## Search for a prescribed Drude plasma energy among crystals of space group P4/mmm that contain carbon

Which of 10 crystals of space group P4/mmm that contain carbon has a Drude plasma energy of 7.684 eV, within 0.100 eV? We calculate the Drude plasma energy one candidate at a time with PBE in VASP. Previously calculated Fermi velocities of the candidates are given below.

```
candidate  mean Fermi velocity (×10⁵ m/s)
HfNbCN                              7.688
ZrHfCN                              8.383
HfNbC2                              7.007
ZrTaC2                              7.382
TiCrCN                              3.029
TaNbC2                              8.470
TiTaCN                              7.739
ZrVC2                               3.882
TiVC2                               4.261
Zr2CN                               7.898
```

Earlier results show that crystals of space group P4/mmm that contain carbon with a higher Fermi velocity mostly have a higher Drude plasma energy. The selection follows this trend. First, HfNbCN is calculated: 7.284 eV. Too low. A higher Fermi velocity is needed, so ZrHfCN (Fermi velocity 8.383 ×10⁵ m/s) is calculated, giving 6.162 eV. The result of ZrHfCN moved away from the target, against the rule of thumb, so the Fermi velocity is not all that counts. The search continues. To raise the result, the next candidate has a higher Fermi velocity: TaNbC2 at 8.470 ×10⁵ m/s, yielding 7.645 eV. The search stops here: this is the crystal sought.